Which biaxial strain in the (100) plane brings the mean nearest-neighbour distance of GeSnTe2 (P4/mmm) to 3.0528 Å, within 0.0020 Å? PBEsol calculations in GPAW are made at several settings to find out. Runs are available only at -1, 0, +1 and +2 %.

At 0 %, the first result is 3.0474 Å.

So far the value was too low. The next setting, +1 %, lies on the side indicated by the fact that stretching a crystal usually moves its atoms apart. Its result was 3.0532 Å.

This is within the tolerance. The search ends after two runs.